Which of 10 crystals of space group Imm2 that contain arsenic has a band gap of 1.28 eV, to within 0.04 eV? To answer this, the band gap is calculated for one candidate at a time, with HSE06@PBE in GPAW 26.7.0. All structures had first been relaxed with PBEsol, and the calculations were then done on them.

The mean atomic mass of each candidate is known already. The values are these:

| candidate | mean atomic mass (u) |
|---|---|
| Al2GaSbAs2 | 65.9 |
| Al2GaAs2P | 50.8 |
| Al5As4P | 46.6 |
| B3Sb2As | 58.5 |
| Ga2InAs2P | 72.5 |
| Al2BSbAs2 | 56.1 |
| Al3In2AsP4 | 50.9 |
| Ga5As3P2 | 63.5 |
| Al2GaIn2As5 | 72.8 |
| Al3AsP2 | 36.3 |

Within crystals of space group Imm2 that contain arsenic, earlier calculations suggest that a higher mean atomic mass usually comes with a smaller band gap. That tendency guides which candidate is tried next.

1. We start with Al5As4P. Its band gap is 2.07 eV.
2. As the result lies above the target, the next choice is Al2GaSbAs2, with a higher mean atomic mass of 65.9 u. It gives 1.70 eV.
3. The result is above the target. We therefore move to a higher mean atomic mass and take Al2GaIn2As5 (72.8 u), which gives 1.29 eV.

This crystal is therefore the one we were looking for, and no further candidates need checking.